The biaxial strain in the (001) plane at which Ni2Pd2SiGe3 (Pm) reaches the wanted mean nearest-neighbour distance

Our aim was to tune the biaxial strain in the (001) plane until the mean nearest-neighbour distance of Ni2Pd2SiGe3 (Pm) came within 0.0006 Å of 2.4116 Å. All runs were done in SIESTA 5.4.2 with PW91. Our choice was restricted to the settings we could actually run, which were 0, +1, +2 and +3 %.

We started at 0 % and got 2.3991 Å. Our current value is too low. From physics we expect that stretching a crystal usually moves its atoms apart. Following that, we chose +2 %, and it gave 2.4073 Å. Following a straight line through the two latest points, the target should be at roughly +3.0 %. At +3 %, the closest setting available, we get 2.4118 Å. We stopped here, since this result is within the tolerance. In total the search took three runs.

For reference, the following table collects every run described above in the order they were done.

\begin{tabular}{lr}
\hline
strain (\%) & mean nearest-neighbour distance (Å) \\
\hline
0 & 2.3991 \\
2 & 2.4073 \\
3 & 2.4118 \\
\hline
\end{tabular}